For HgSe (zinc blende), find the share of Se replaced by S at which the volume per atom comes to 28.11 Å³ within 0.20 Å³. Each run is a calculation with Stillinger-Weber in LAMMPS. At settings other than 0, 25, 50, 75 and 100 %, no runs are possible.

Run one is made at 25 % and gives 27.35 Å³.
Too low so far. A second run at 50 %, needed to see the direction, gives 26.58 Å³.
Drawing a straight line through the last two results puts the target at about 0 %, so 0 % is run next and gives 28.15 Å³.
Since this lies within the tolerance of the target value, no further runs are needed.